Screening of crystals of space group P3m1 for minimum direct gap

The search seeks, among 11 crystals of space group P3m1, one with a minimum direct gap of 0.80 eV to within 0.09 eV, calculating each candidate in turn with PBEsol in VASP. From earlier calculations, the candidates have the following volumes per atom.

```
candidate   volume per atom (Å³)
Zn4Se3S                     21.6
LuYSc2O6                    11.8
ScGa4InN6                   12.5
BeSnSeS                     23.6
HgPb3S4                     31.4
RbLiSO                      22.2
BeCd2S3                     21.1
Zn2CdTeSe2                  26.1
Al5Ga5C6N2                  11.7
Si5GeC6                     10.6
ScGaAs2                     25.2
```

Among crystals of space group P3m1, a larger volume per atom has mostly gone with a smaller minimum direct gap in earlier results. The choice of candidates follows this rule.

Si5GeC6 is taken first and gives 2.99 eV. To lower the result, BeSnSeS, with a larger volume per atom of 23.6 Å³, is calculated next: 1.06 eV. The last two results, joined by a straight line, point to a volume per atom near 25.4 Å³. Among those left, ScGaAs2 at 25.2 Å³ is closest, and it gives 0.87 eV. It is thus the crystal sought, found after three runs.